# Finding the share of O replaced by Se at which LiNbO2 (P6_3/mmc) reaches a given distance to the site's neighbours

Problem: find the share of O replaced by Se for which the distance to the site's neighbours of LiNbO2 (P6_3/mmc) equals 2.3868 Å within a tolerance of 0.0030 Å. Calculations use r2SCAN in the unnamed plane-wave code. Consider only 0, 2.78, 6.25 and 25 %, since runs at any other setting are not possible here.

A first calculation at 25 % gives 2.6124 Å. The first value is too high, and it was obtained at an end of the range. Only one direction is left. Setting 6.25 % gives 2.3934 Å. The change was in the right direction but insufficient. Continuing to 2.78 % gives 2.3871 Å. This lies within the tolerance, and the search ends.